Search among crystals that contain silicon for a given band gap

This section looks among 16 crystals that contain silicon for one whose band gap lies within 0.2 eV of 3.3 eV. Each candidate was calculated in turn with HSEsol in VASP 6.6.1. The structures used here had previously been relaxed with PBEsol. The following table gives the known mean atomic mass for every candidate.

```
candidate   structure  mean atomic mass (u)
NaScSi2O6        C2/c                 22.01
Cu2HgSiTe4      I-42m                108.27
Si9Ge             I-4                 32.54
LaAlSi         I4_1md                 64.66
Si2SnO6          C222                 30.10
Zr3Si3N8          P-6                 33.57
Mg2SiS4        spinel                 29.28
HfSi5N8         F-43m                 30.78
Ti3SiO8          C2/m                 24.97
ZrSiC2           P3m1                 35.83
SiGe15             Pm                 69.85
ZrSi4GeN8          Pm                 27.73
Hf2TiSiO8       I-4m2                 46.74
SiGe             P2_1                 50.36
La2ZnSiO6      P4/mmm                 46.73
Si5Sn2C          Cmm2                 48.73
```

Earlier results show a tendency among crystals that contain silicon: a higher mean atomic mass mostly goes with a smaller band gap. This served as a guide for the choice.

I began with Cu2HgSiTe4, which gave 0.8 eV. With the result too low, a lower mean atomic mass was called for, and SiGe15 (69.85 u) came next, giving 0.6 eV. SiGe15 did not follow the expected trend, and its result lies further from the target. Factors other than the mean atomic mass evidently play a part. With the result too low, a lower mean atomic mass was called for, and La2ZnSiO6 (46.73 u) came next, giving 2.1 eV. From the last two results, a linear estimate pointed to a mean atomic mass of about 28.23 u. Among the remaining candidates, ZrSi4GeN8 was closest, with 27.73 u, and its result was 3.8 eV. I estimated the required mean atomic mass at about 33.32 u with a straight line through the last two points. Zr3Si3N8, at 33.57 u, was the closest match left and gave 3.2 eV. Its value matches the target of 3.3 eV within the tolerance, so this is the crystal I was looking for.